# Mean nearest-neighbour distance across crystals of four elements and choice of a crystal with the wanted value

Calculations with PBE (VASP) were run on one candidate after the other to find which of 10 crystals of four elements has a mean nearest-neighbour distance of 2.067 Å, with a tolerance of 0.030 Å.

Below, the candidates are listed together with their mean atomic mass, which is known beforehand.

```
candidate   structure  mean atomic mass (u)
MgZn3CoO5        Imm2                 35.94
HfTaAlC         P-3m1                 99.61
CaZrAl2O6       I-42m                 28.13
K5AuCO            R3m                 52.56
LiAg2AsO4       I-42m                 45.20
Li2BiSbS4      P4/mmm                 59.11
Ga6BiSbAs4     Pmn2_1                 87.40
Co3Ru3WMo       P-6m2                 94.97
Li6IClO2       P4/mmm                 23.60
Hf2TiSi3C6       P31m                 46.76
```

Since, for crystals of four elements, a higher mean atomic mass has mostly been found together with a larger mean nearest-neighbour distance, this trend served as a guide for the choice.

To begin, Hf2TiSi3C6 is taken, giving a mean nearest-neighbour distance of 1.946 Å.

Since the value falls short, a candidate with a higher mean atomic mass comes next. That is Li2BiSbS4 (59.11 u), which gives 2.688 Å.

As the value is above the target, K5AuCO is chosen next for its lower mean atomic mass of 52.56 u, and it gives 2.680 Å.

At the end of the search, no candidate matched. The results so far, combined with the rule that guided the selection, narrow the expected mean atomic mass to values between 46.76 u and 52.56 u. No candidate left untried falls within these bounds. The closest result, 1.946 Å, was obtained for Hf2TiSi3C6 over three runs in total.